## Selecting from crystals that contain oxygen by maximum zone-centre phonon frequency without LO shift

Using SCAN in VASP 6.6.1, we calculate the maximum zone-centre phonon frequency without LO shift of 11 crystals that contain oxygen one after the other until one reaches 830.23 cm⁻¹ within 10.00 cm⁻¹.

For each candidate, the bulk modulus is already known from previous calculations. The table collects these values.

```
candidate	bulk modulus (GPa)
SrZrO3 (cubic perovskite)	168.4
Ba2ZrSnO6 (P4/mmm)	166.6
MgTiO3 (cubic perovskite)	204.6
Ba2TiPbO6 (Fm-3m)	156.6
TiSiO4 (Cmmm)	268.3
ZnO (zinc blende)	159.1
MgZrAl2O6 (P4/mmm)	221.3
CaZrAl2O6 (P4/mmm)	222.3
YAlO3 (R32)	190.0
SrZrAl2O6 (P4/mmm)	219.8
Ba2ZrPbO6 (P4/mmm)	146.1
```

Within crystals that contain oxygen, a crystal with a higher bulk modulus mostly also has a higher maximum zone-centre phonon frequency without LO shift, according to earlier results. The choice of the next candidate rests on this.

The first candidate is CaZrAl2O6, and its maximum zone-centre phonon frequency without LO shift comes out as 844.97 cm⁻¹. We are above the target and move to SrZrAl2O6, whose bulk modulus of 219.8 GPa is lower. This gives 835.13 cm⁻¹. With this crystal the search reaches its goal. It takes two runs in all.